### Adjusting the pressure to bring CrReO6 (P4/mmm) to a target volume per atom

Aim: find the pressure at which CrReO6 (P4/mmm) has a volume per atom of 12.27 Å³ (tolerance 0.02 Å³). Method: r2SCAN, run in the unnamed code. We are restricted to 0, 2.5, 5 and 10 GPa. Any other setting cannot be run.

At 0 GPa the result is 12.40 Å³. As the value is too high and pressure lowers the volume per atom, the search moves to 5 GPa. This gives 12.15 Å³.

Drawing a straight line through the last two points puts the target near 2.6 GPa. The closest setting on offer is 2.5 GPa. Result: 12.27 Å³. Inside the tolerance, so search finished. Total: three runs.